Our question: at what share of As replaced by P does the mean nearest-neighbour distance of ZnSnAs2 (I-42d) reach 2.49 Å, within 0.01 Å? We answer it with PBEsol calculations in GPAW 26.7.0. Keep in mind that we cannot pick any setting we like. Runs exist for 0, 25, 50, 75 and 100 % and nothing else.

Run one, at 75 %, gives 2.41 Å. Too low. We need a second point to see which way the value moves. At 100 % it is 2.40 Å. That moved us away from the target. We turn around and try 50 %. The result is 2.42 Å. We moved toward the target but stopped short. The next run is at 25 %, further on. The result is 2.44 Å. The last step went the right way, but not far enough. So we go further, to 0 %. It gives 2.49 Å. This is close enough to the target of 2.49 Å. We stop here.